Our target is a longitudinal speed of sound of 4.33 km/s, within 0.10 km/s, among 10 crystals that contain tin. The longitudinal speed of sound is calculated one crystal at a time with PET-OMat-S in UPET.

For each candidate we already know the mean atomic mass, shown in the table below.

| candidate | mean atomic mass (u) |
|---|---|
| MnSnO3 (R3c) | 44.33 |
| Si4GeSn2C5 (Cm) | 40.20 |
| ZrCuSn2 (P4/nmm) | 98.05 |
| NiAuPdSn (P3m1) | 120.20 |
| CdSn3S4 (Pm-3m) | 74.60 |
| Si3Ge2SnC2 (P3m1) | 46.53 |
| Si5SnN8 (Pm) | 26.51 |
| Ni6MoSn (Pmm2) | 70.85 |
| Si4Ge3Sn (P-43m) | 56.12 |
| Si7Ge3SnC (Cm) | 45.43 |

We can use a trend from earlier results. For crystals that contain tin, the longitudinal speed of sound is mostly lower where the mean atomic mass is higher.

We begin with Si7Ge3SnC, which gives 6.10 km/s. Above the target, so we choose CdSn3S4, whose mean atomic mass of 74.60 u is higher, and obtain 4.26 km/s. So this is the crystal we wanted, and the search ends here.